Starting from 10 crystals with the spinel structure, candidates were calculated one by one with SCAN in VASP 6.6.1 to find one with a band gap of 3.601 eV, within 0.100 eV. Earlier calculations had already given the volume per atom for every candidate, as shown in the following table.

<table>
<tr><th>candidate</th><th>volume per atom (Å³)</th></tr>
<tr><td>Al2CdSe4</td><td>22.763</td></tr>
<tr><td>MgAl2O4</td><td>9.368</td></tr>
<tr><td>MgCo2S4</td><td>16.525</td></tr>
<tr><td>ZrSi2N4</td><td>9.972</td></tr>
<tr><td>Y2CdS4</td><td>25.271</td></tr>
<tr><td>MgCr2O4</td><td>10.377</td></tr>
<tr><td>Sc2CdS4</td><td>22.256</td></tr>
<tr><td>MgGa2O4</td><td>10.335</td></tr>
<tr><td>CaCo2S4</td><td>18.447</td></tr>
<tr><td>MgTi2O4</td><td>10.754</td></tr>
</table>

The choice of the next candidate was guided by earlier results for crystals with the spinel structure: in these, a larger volume per atom was mostly found together with a smaller band gap. The search began with Al2CdSe4, whose band gap came out as 1.975 eV. This was too low, so a crystal with a smaller volume per atom came next: MgCo2S4, with a volume per atom of 16.525 Å³. It gave 1.337 eV. MgCo2S4 did not follow the rule of thumb, and its result lay further from the target. The volume per atom was thus not all that counted, and the search went on. Since the value was too low, MgAl2O4 was calculated next, as its volume per atom of 9.368 Å³ was smaller. The result was 6.210 eV. Being too high, this pointed to a crystal with a larger volume per atom. The choice was MgTi2O4, with 10.754 Å³, and it gave 0.000 eV. A straight line through the last two results put the target at a volume per atom of about 9.950 Å³. Of the crystals left, ZrSi2N4 came nearest (9.972 Å³), and it gave 3.541 eV. The value was within the tolerance, so this crystal was taken as the result of the search.